## The lattice parameter a of Co (fcc) as a function of share of Co replaced by Mn

For Co (fcc) I wanted the share of Co replaced by Mn at which the lattice parameter a reaches 3.531 Å, within 0.001 Å. I searched for it with MACE-MPA-0 calculations in MACE. Runs can be done at 0, 3.7, 6.25 and 12.5 % and at no other setting.

The search began at 3.7 %, with a result of 3.527 Å.

The result lies below the target, but one run says nothing about the direction, so I added a run at 12.5 %. That gave 3.536 Å.

A linear estimate from the last two runs points to about 7.6 %. I used 6.25 %, the closest available setting, and it gave 3.531 Å.

With 3.531 Å at 6.25 %, the target of 3.531 Å is met. The search took three runs.